This search looked for the thickness of a film with (11-20) faces that brought the minimum direct gap of Zn4TeSe2S (P3m1) to 1.71 eV, within 0.06 eV, using PBEsol calculations in the unnamed code. The settings open to the runs were limited to 4, 6, 8 and 10 Å.

At 8 Å, the first result was 1.99 eV. The result lay above the target, and a second point was needed to find the direction. At 4 Å the value was 2.84 eV. The last step went the wrong way, so the next run was at 10 Å, on the other side. It gave 1.68 eV. Since this lay within the tolerance, the search was complete.